Calculations with PET-OMAD-S in UPET 0.3.1 are used to determine the strain along [001] under uniaxial stress at which TiO2 (P4_2/mnm) reaches a volume per atom of 10.351 Å³, allowing a deviation of 0.006 Å³. Calculations are available only at -1.2, 0, +1.2 and +2.4 %, so the answer can be given only in terms of these settings.

The first setting tried is 0 %, which gives 10.316 Å³.

The present value is too low. Given that stretching a crystal usually gives it more volume, the appropriate step is towards +2.4 %, and the run at that setting returned 10.391 Å³.

A straight line through the last two runs reaches the target at about +1.1 %. The nearest available setting is +1.2 %, which gives 10.353 Å³.

Since this agrees with the target of 10.351 Å³ within the tolerance, no further runs are needed.